On the choice of strain along [001] under uniaxial stress that gives InCuSn2O6 (Pmm2) a desired uniaxial stress

We ask what strain along [001] under uniaxial stress brings the uniaxial stress of InCuSn2O6 (Pmm2) to 1.25 GPa, allowing a deviation of 0.20 GPa. The answer is sought through calculations with PBEsol in the unnamed code. At our disposal are runs at the settings -2.4, -1.2, +1.2 and +2.4 % and at no others, and it is within this set that the answer has to be found.

Starting at −2.4 %, one obtains −2.22 GPa.

It is known that more stretching needs more tensile stress. With the current value too low, this fixes the side on which the search must continue, and the run with +1.2 % returned 1.13 GPa.

With this value inside the tolerance, the search comes to an end.